**Using the pressure to bring the lattice parameter a of CrPI (P-6m2) to a chosen value**

The question was at which pressure the lattice parameter a of CrPI (P-6m2) would reach 3.49 Å, within 0.01 Å, and we answered it with rev-vdW-DF2 calculations in VASP. Only the settings 0, 2, 4 and 8 GPa are admissible for the calculations.

We opened with a run at 0 GPa. It returned 3.66 Å. At this point the value was too high. We knew that pressure usually shortens the lattice parameters, so we moved to 4 GPa, which gave 3.58 Å. The linear estimate from the last two runs put the target at about 8.5 GPa, so we went to 8 GPa, the nearest available setting. That gave 3.49 Å. This result was close enough to the target of 3.49 Å, and the search ended after three runs.